Identifying a crystal with the target maximum gap near the Fermi level among barium-doped crystals

Which of 14 barium-doped crystals has a maximum gap near the Fermi level of 1.64 eV within 0.20 eV? The maximum gap near the Fermi level is calculated with PBEsol in the unnamed code, one candidate at a time. Values of change in volume per atom for all candidates, taken from earlier calculations, are as follows.

<table>
<tr><th>candidate</th><th>crystal structure</th><th>defect</th><th>change in volume (%)</th></tr>
<tr><td>PaNa3F8</td><td>I4/mmm</td><td>Ba-doped, cell of 24 atoms</td><td>9.27</td></tr>
<tr><td>YScInN3</td><td>P3m1</td><td>Ba-doped, cell of 36 atoms</td><td>2.49</td></tr>
<tr><td>LaTaO4</td><td>Cmc2_1</td><td>Ba-doped, cell of 24 atoms</td><td>1.46</td></tr>
<tr><td>Na2Ge3P3</td><td>C2/m</td><td>Ba-doped, cell of 32 atoms</td><td>1.95</td></tr>
<tr><td>YTaO4</td><td>C2/c</td><td>Ba-doped, cell of 24 atoms</td><td>5.88</td></tr>
<tr><td>Na2PS3</td><td>C2/m</td><td>Ba-doped, cell of 36 atoms</td><td>4.28</td></tr>
<tr><td>NaLiAl2O4</td><td>C2/m</td><td>Ba-doped, cell of 32 atoms</td><td>16.55</td></tr>
<tr><td>SrTe</td><td>rock salt</td><td>Ba-doped, cell of 32 atoms</td><td>1.02</td></tr>
<tr><td>La2O3</td><td>Ia-3</td><td>Ba-doped, cell of 40 atoms</td><td>1.06</td></tr>
<tr><td>KMgP</td><td>Cmme</td><td>Ba-doped, −4.5% biaxial strain in the (110) plane, cell of 24 atoms</td><td>0.23</td></tr>
<tr><td>LaN3O6</td><td>R3m</td><td>Ba-doped, cell of 50 atoms</td><td>2.79</td></tr>
<tr><td>Cs3RbF4</td><td>Pm-3m</td><td>Ba-doped, cell of 32 atoms</td><td>3.55</td></tr>
<tr><td>KPd2O3</td><td>R-3m</td><td>Ba-doped, cell of 48 atoms</td><td>0.43</td></tr>
<tr><td>SrMoO4</td><td>I4_1/a</td><td>Ba-doped, cell of 48 atoms</td><td>1.73</td></tr>
</table>

Earlier results for barium-doped crystals show that those with a larger change in volume per atom mostly have a larger maximum gap near the Fermi level, which guides the choice. The first candidate, Ba-doped LaN3O6, gives 2.14 eV. Being too high, the result calls for a smaller change in volume per atom. Ba-doped LaTaO4, with 1.46 %, gives 3.23 eV. Ba-doped LaTaO4 moved away from the target despite the rule of thumb, showing that the change in volume per atom does not decide alone. The search continues. Being too high, the result calls for a smaller change in volume per atom. Ba-doped KMgP, with 0.23 %, gives 1.53 eV. This crystal matches the target of 1.64 eV within tolerance and is the one sought, found after three runs.